The mean nearest-neighbour distance is to be 2.7256 Å, within 0.0300 Å, for one of 14 crystals of three elements. Candidates are calculated singly with MACE-MPA-0, using MACE. Each candidate's mean atomic mass is already available and is listed here.

```
candidate           mean atomic mass (u)
ZrWSi (P-62m)                     101.05
ZnCdO2 (R3m)                       52.45
CuPd3Sn4 (P-3m1)                  107.21
TiCo6Ge6 (P6/mmm)                  64.40
Fe2Co3Pt2 (I4/mmm)                 96.95
Sr2Bi2O5 (P2_1/c)                  74.80
Li3ClO (Pm-3m)                     14.45
LiScO2 (P6_3/mmc)                  20.97
W3SO12 (Pmmm)                      48.47
MgGeAs2 (I-42d)                    61.69
Zr3HfO8 (Immm)                     48.35
Si5SnC6 (P3m1)                     27.60
Co2PtRh (R-3m)                    103.96
TiAl8Ag3 (C222)                    48.94
```

Among crystals of three elements, a higher mean atomic mass has mostly gone with a larger mean nearest-neighbour distance in earlier results, and we use this to choose.

The calculation for Sr2Bi2O5, taken first, gives 2.2119 Å. Since the value falls short of the target, we choose a higher mean atomic mass: Co2PtRh (103.96 u), which gives 2.6242 Å. Too low. We therefore take CuPd3Sn4, whose mean atomic mass is higher (107.21 u), and obtain 2.7220 Å. We have found the crystal matching 2.7256 Å, after three runs.